**Finding the pressure that gives BaNaTiBiO6 (F-43m) a chosen lattice parameter a**

For BaNaTiBiO6 (F-43m), which pressure gives a lattice parameter a of 8.145 Å? Within 0.010 Å is close enough. Calculations with CHGNet 0.3.0 in the chgnet package will tell. Runs are only possible at 0, 3, 6 and 12 GPa.

To begin, we take 6 GPa. This yields 8.087 Å.

The result so far is too low. Physics gives a guide here: pressure usually shortens the lattice parameters. Following it, we choose 3 GPa and obtain 8.141 Å.

That is close enough to 8.145 Å. The search stops after two runs.